Finding the biaxial strain in the (100) plane at which Nb2Co7 (C2/m) reaches a target net spin moment per atom

The task is set for Nb2Co7 (C2/m). At which biaxial strain in the (100) plane does its net spin moment per atom come to 0.61 μB, within 0.01 μB? Calculations with PBEsol in VASP are used to answer this. Only the settings -1.6, -0.8, 0, +0.8 and +1.6 % are available for runs.

The search is started at +1.6 %. The result is 0.67 μB.

Too high a value was returned by the first run. That run had been made at an extreme setting. For this reason the remaining candidates all lie on one side, and +0.8 % is taken next. The result is 0.64 μB.

The target is placed at about 0.00 % by a straight line through the last two runs. The run at 0 %, the nearest setting, gives 0.61 μB.

This lies within the tolerance of the target. The search is finished after three runs.